The volume per atom of Cu2HgSiTe4 (I-42m) is to be brought to 29.197 Å³, within 0.010 Å³, by adjusting the strain along [110] under uniaxial stress. All runs use MACE-MPA-0 in MACE. The runs were restricted to -0.75, 0, +0.75 and +1.5 %, and no other settings can be evaluated.

The search begins at 0 %, which gives 29.123 Å³. At this stage the result is too low. It is known that stretching a crystal usually gives it more volume. The search therefore moves to +0.75 %, where the value is 29.194 Å³. The value is sufficiently close to the target of 29.197 Å³, and the search is complete after two runs.